### Finding the number of layers that brings SnPbO2 (P4mm) to a chosen band gap

This search asks which number of layers gives SnPbO2 (P4mm) a band gap of 0.365 eV, to within 0.100 eV. Each step is an HSE06 calculation in VASP. The structures come from an earlier relaxation with rev-vdW-DF2. Each candidate setting must come from this list: 1, 2, 3 and 5 layers.

The search opens at 5 layers with a result of 0.000 eV. No setting lies past the first one, and that first run gives a value that is too low. The search therefore turns to the remaining side and tries 3 layers, which produces 0.313 eV. This one is within the tolerance, and the search finishes.